To find which of 12 crystals of four elements has a formation energy of −2.900 eV/atom, within 0.100 eV/atom, we run PW91 calculations in SIESTA 5.4.2 on one candidate at a time. Here are the candidates with their known mean atomic mass:

```
candidate,structure,mean atomic mass (u)
ZrTiSi2O8,P-4m2,27
ScAlSb2O6,C2/m,41
BaMoP2O8,C2/m,35
GaInSbP,R3m,84
Y4AlPd4Bi,P4/m,102
ZrSnPb2O6,R3m,72
Sr2ZrSnO6,P4/mmm,48
LaMg2TaO6,R-3,46
Ba2TiTaO6,P4/mmm,60
Ga4NiCu4Pd,P4mm,70
KHfPBr2,P-6m2,82
InAgPt3O8,R3m,72
```

Earlier results for crystals of four elements show that those with a higher mean atomic mass mostly have a higher formation energy. We use this to guide the choice. First comes Y4AlPd4Bi: −0.910 eV/atom. Since the value is too high, the next candidate has a lower mean atomic mass: Ga4NiCu4Pd with 70 u, giving −0.118 eV/atom. Against the rule of thumb, Ga4NiCu4Pd took us away from the target. The mean atomic mass alone does not decide the result, so the search goes on. To come down, we choose ZrTiSi2O8, whose mean atomic mass is lower, at 27 u. Its result is −2.916 eV/atom. That is close enough to the target of −2.900 eV/atom, so this crystal is the answer.